Calculations with PBEsol, run in VASP, are used to locate the strain along [0001] under uniaxial stress at which the uniaxial stress of Si7Ge (R3m) comes to 2.5 GPa, with a tolerance of 0.5 GPa. Calculations are available at -3, -1.5, +1.5 and +3 % and at no other settings.

A first calculation is made at -1.5 % and returns -2.6 GPa. The value so far is too low. Since more stretching needs more tensile stress, the next setting is +1.5 %, which gives 2.6 GPa. Here the result agrees with the target of 2.5 GPa to within the tolerance, and the search closes after two runs. By interpolation between the runs, a value of exactly 2.5 GPa lies at about +1.44 %.